### Matching a desired electron affinity across sheets that contain sulfur

We sought which of 14 sheets that contain sulfur has an electron affinity of 4.205 eV, within 0.070 eV, calculating the electron affinity one candidate at a time with PBE+D3(BJ) in the unnamed plane-wave code. The band gap of each candidate is known from earlier calculations and is listed in the following table.

```
candidate           form  band gap (eV)
NbReMoS6    single layer          1.246
Pt3Se4S2    single layer          1.540
PtSnS4          3 layers          1.065
WMoS4           3 layers          1.011
W2Se3S      single layer          1.666
Hf4PtSe2S8  single layer          0.856
HfS2            2 layers          1.128
MoS2        single layer          1.778
Zr3Hf2S10       2 layers          1.026
AsPS3           2 layers          1.823
Bi4Te3S3    single layer          0.996
SiS2            2 layers          3.195
ZrHf2Se4S2      2 layers          0.449
PtS2            2 layers          0.782
```

Since earlier results for sheets that contain sulfur show that a larger band gap mostly goes with a smaller electron affinity, the candidates are chosen with this in mind.

The first candidate is Bi4Te3S3, with a calculated electron affinity of 4.713 eV. The value lies above the target, and the next candidate, Pt3Se4S2, has a larger band gap of 1.540 eV. It yields 4.341 eV. On a linear estimate, the target should be met at a band gap near 1.739 eV. MoS2, with a band gap of 1.778 eV, is the nearest of the remaining crystals and gives 4.142 eV. With this result, the search has found the crystal it was looking for, after three runs.